The question is at which biaxial strain in the (100) plane the mean nearest-neighbour distance of HfSi (Pnma) comes to 2.6083 Å, within 0.0030 Å. It was answered by calculations with PBEsol using GPAW 26.7.0. Results can be obtained at -1.2, 0, +1.2 and +2.4 %, and at no other settings.

A first run was made at 0 % and gave 2.5727 Å.

Because stretching a crystal usually moves its atoms apart, a value that is too low indicates on which side the next setting should lie. Accordingly, +2.4 % was tried, with a result of 2.6065 Å. This lies within the tolerance, and the search was ended after two runs.